# Finding a crystal with a wanted elastic constant C33 among crystals that contain molybdenum

Using PET-OMat-S in UPET 0.3.1, we will calculate the elastic constant C33 of 11 crystals that contain molybdenum one by one until we find one at 376.2 GPa, allowing a deviation of 10.0 GPa. Here is the formation energy of every candidate, taken from earlier calculations:

| candidate | formation energy (eV/atom) |
|---|---|
| TaMoN2 (P-6) | -0.8109 |
| ZrHf2MoN4 (P3m1) | -1.1554 |
| Ti3Ni2Mo (P4/mmm) | -0.3086 |
| TaWMoP3 (R3) | -0.6474 |
| HfMoN2 (P-3m1) | -0.8947 |
| FeNiPtMo (P4mm) | -0.1107 |
| TiMoN (R3m) | -0.8244 |
| Ni3Mo3SiGe2 (P-6) | -0.2559 |
| CoMo2 (I4/mcm) | -0.0031 |
| NbMoCN (P3m1) | -0.3984 |
| HfNb3Mo2C3 (P3m1) | -0.4177 |

Since earlier results for crystals that contain molybdenum show that a higher formation energy mostly comes with a lower elastic constant C33, the formation energy gives us a hint about where to look. The first candidate is NbMoCN, and its elastic constant C33 comes out as 622.7 GPa. Because the result is too high, we choose CoMo2, whose formation energy of -0.0031 eV/atom is higher. Its result is 369.5 GPa. Here we have found the crystal we wanted, after two runs.